Selection of a crystal from crystals that contain calcium by its degree of spin polarisation near the Fermi level

The question is which of 12 crystals that contain calcium has a degree of spin polarisation near the Fermi level of 21.3 %, within 3.0 %. The degree of spin polarisation near the Fermi level is calculated with r2SCAN in the unnamed plane-wave code, one candidate at a time. Earlier calculations give the volume per atom for every candidate. The table lists them.

```json
[
  {"candidate": "Ca3VAs2C (P-6m2)", "volume per atom (Å³)": 22.5},
  {"candidate": "Ca2VO4 (I4/mmm)", "volume per atom (Å³)": 11.8},
  {"candidate": "CaCoNiSn2 (I-4m2)", "volume per atom (Å³)": 20.4},
  {"candidate": "CaNiF3 (cubic perovskite)", "volume per atom (Å³)": 13.4},
  {"candidate": "NaCa2OsO6 (Fm-3m)", "volume per atom (Å³)": 12.5},
  {"candidate": "KCa2OsO6 (Fm-3m)", "volume per atom (Å³)": 14.8},
  {"candidate": "Sr2CaRuO6 (I4/m)", "volume per atom (Å³)": 13.5},
  {"candidate": "CaRuO3 (cubic perovskite)", "volume per atom (Å³)": 11.8},
  {"candidate": "CaCo2O6 (P-31m)", "volume per atom (Å³)": 11.2},
  {"candidate": "CaCoNiGe2 (I-4m2)", "volume per atom (Å³)": 16.3},
  {"candidate": "CaNdMg4 (F-43m)", "volume per atom (Å³)": 28.2},
  {"candidate": "CaMnPF (P4/nmm)", "volume per atom (Å³)": 16.1}
]
```

Earlier results cover crystals that contain calcium. Within this group, the degree of spin polarisation near the Fermi level is mostly lower when the volume per atom is larger. This trend guides the next choice.

Sr2CaRuO6 is calculated first. It gives 100.0 %. The last result is too high. A crystal with a larger volume per atom is next. This is Ca3VAs2C, with a volume per atom of 22.5 Å³. It gives 22.3 %. The calculation for Ca3VAs2C gives 22.3 %. The target is met after two runs.